## Finding the pressure that sets the density of CoMo2 (fluorite)

Task: find the pressure at which CoMo2 (fluorite) has a density of 9.266 g/cm³, within 0.010 g/cm³. The runs use AM05 in VASP. The available settings are 0, 1.5, 3, 4.5 and 6 GPa, and no others.

First run: 0 GPa. Result: 9.213 g/cm³.

The value so far is too low. We know that pressure raises the density. So the next setting is 1.5 GPa. It gives 9.273 g/cm³.

This is within the tolerance of the target value. We stop here after two runs.